We seek the pressure at which Li5NCl2 (R-3m) has a volume per atom of 12.41 Å³. A deviation of 0.10 Å³ is accepted. The volume per atom is calculated with PBEsol, using VASP. Runs are possible at 0, 3, 6 and 12 GPa, and at no other setting.

A first calculation at 0 GPa yields 13.30 Å³.
The current value is too high. We recall that pressure lowers the volume per atom. This points to 6 GPa as the next setting, and the calculation gives 11.82 Å³.
A linear estimate from the last two results points to about 3.6 GPa. We take the closest setting, 3 GPa, and obtain 12.46 Å³.
The target of 12.41 Å³ is thus met. The search required three runs.